## Locating a given net spin moment per atom among crystals that contain iron

The aim was to find which of 13 crystals that contain iron had a net spin moment per atom of 1.55 μB, within 0.07 μB. The net spin moment per atom was calculated with r2SCAN in the unnamed plane-wave code for one candidate at a time.

The following table records the density of states near the Fermi level of the candidates, taken from calculations made earlier.

```
candidate         structure  DOS within 0.2 eV of the Fermi level (states/eV per atom)
Fe3As                 Pm-3n                                                      0.563
V3Fe3Sn2              P-6m2                                                      0.732
FePt2                I4/mmm                                                      0.568
Al2FeNi5             I4/mmm                                                      0.494
FeCoPt2               F-43m                                                      0.790
Fe7Co                  Cmmm                                                      0.633
BaYFe2O5             P4/mmm                                                      0.208
BiFeO3     cubic perovskite                                                      0.402
FeCo3Ge                Cmcm                                                      0.527
Mn2FeCo               F-43m                                                      0.779
VFeRu2              Heusler                                                      0.347
Fe4Co3Ni             I4/mmm                                                      0.814
LaFeO3                 R-3c                                                      0.171
```

Earlier work on crystals that contain iron had shown a general tendency for a higher density of states near the Fermi level to accompany a larger net spin moment per atom, and the search followed this tendency.

For Fe7Co, the first candidate, the calculated net spin moment per atom was 2.52 μB. As the value exceeded the target, the next candidate was VFeRu2, whose density of states near the Fermi level was lower at 0.347 states/eV per atom. The result was 1.17 μB. By a linear estimate from the two latest results, the target corresponds to a density of states near the Fermi level of about 0.428 states/eV per atom. The closest remaining candidate, BiFeO3 at 0.402 states/eV per atom, yielded 0.81 μB. The result for BiFeO3 moved away from the target, contrary to the rule of thumb, which showed that the density of states near the Fermi level was not the only factor. To raise the result, a candidate with a higher density of states near the Fermi level was selected, namely Fe3As (0.563 states/eV per atom). It gave 1.99 μB. A straight line through the last two results put the target at a density of states near the Fermi level of about 0.503 states/eV per atom. Of the candidates left, Al2FeNi5 came nearest, at 0.494 states/eV per atom, and it gave 0.52 μB. A linear estimate based on the last two results gave a density of states near the Fermi level of about 0.542 states/eV per atom. The candidate FeCo3Ge, with 0.527 states/eV per atom, was closest and resulted in 1.52 μB. The crystal was therefore the one sought, and the search concluded.